This section searches 12 crystals of space group R-3m for a crystal with a density of 8.114 g/cm³, to within 0.400 g/cm³. Each candidate in turn is calculated in UPET with PET-OMat-S. The table below lists the mean atomic mass of each candidate, which is already known.

```
candidate	mean atomic mass (u)
YSc6N7	32.6
Ca2PBr	47.8
AlIr	109.6
Zr4C3N	51.9
Na2MgMn3O8	25.9
Nb2WMo2	112.3
MnFeCo3Pt3	109.1
CuAuBr2	105.1
TiTa2Nb2N5	66.6
SbAs3	86.6
Rb4Au7Sn2	150.6
NaNbN2	36.0
```

Previous results for crystals of space group R-3m indicate that a higher mean atomic mass mostly comes with a higher density. Candidates are chosen with this in mind.

For Ca2PBr, the first candidate, the calculation gives 2.880 g/cm³. Since the value falls short of the target, the search moves to CuAuBr2, whose mean atomic mass of 105.1 u is higher. Its result is 8.014 g/cm³. With this result inside the tolerance, the search among the crystals stops here.